**Search over pressure for a target density in Al2O3 (R-3c)**

Calculations with LDA in CP2K 2026.2 are used to find the pressure at which the density of Al2O3 (R-3c) equals 4.163 g/cm³ to within 0.010 g/cm³. Only 0, 5, 10 and 15 GPa are available as settings for the runs.

Starting at 0 GPa, the result is 4.077 g/cm³. The result so far is too low, and pressure raises the density. On that basis the search continues with 10 GPa, which returns 4.233 g/cm³. Fitting a straight line to the last two results puts the target near 5.5 GPa. A run at 5 GPa, the nearest available setting, yields 4.157 g/cm³. The search ends here, since the result is close enough to the target. Total: three runs.